# Finding the biaxial strain in the (001) plane that gives RhBi2 (P2_1/c) the wanted volume per atom

The question is at which biaxial strain in the (001) plane the volume per atom of RhBi2 (P2_1/c) reaches 25.787 Å³, within 0.030 Å³. We answer it with SevenNet-0 calculations in SevenNet 0.13.0. Runs exist for -3, -1.5, 0, +1.5 and +3 %. Those are the only settings we can pick from.

At -3 %, the first calculation comes out at 25.108 Å³. The value so far is too low. We know that stretching a crystal usually gives it more volume, so the next setting should lie on the side that corrects this. That points to 0 %, which gives 25.472 Å³. If we draw a straight line through the last two runs, it reaches the target at about +2.6 %. The nearest setting we can use is +3 %, and that gives 25.773 Å³. So the answer is +3 %, where the result is 25.773 Å³. It took three runs to get there.